Using r2SCAN in the unnamed plane-wave code, we look for the strain along [100] under uniaxial stress that brings the mean nearest-neighbour distance of SrCaTi2O6 (Pmm2) to 2.031 Å, within 0.001 Å. Now, runs can be done at 0, +0.75, +1.5 and +2.25 %, but not at any other setting.

We start at 0 %, which gives 2.022 Å. The value so far is too low, and since stretching a crystal usually moves its atoms apart, the next setting to try is +0.75 %, which gives 2.026 Å. The linear estimate from the last two runs is about +1.69 %. We take +1.5 %, as close as we can get, which gives 2.029 Å. From the last two runs, a straight line suggests about +2.00 %. So +2.25 % is next, being the nearest we have, and it comes out at 2.031 Å. That is within the tolerance of the target, so the search stops here.

If you want the whole sequence at a glance, every run so far is in the table below, in the order it was made.

| strain (%) | mean nearest-neighbour distance (Å) |
|---|---|
| 0 | 2.022 |
| 0.75 | 2.026 |
| 1.5 | 2.029 |
| 2.25 | 2.031 |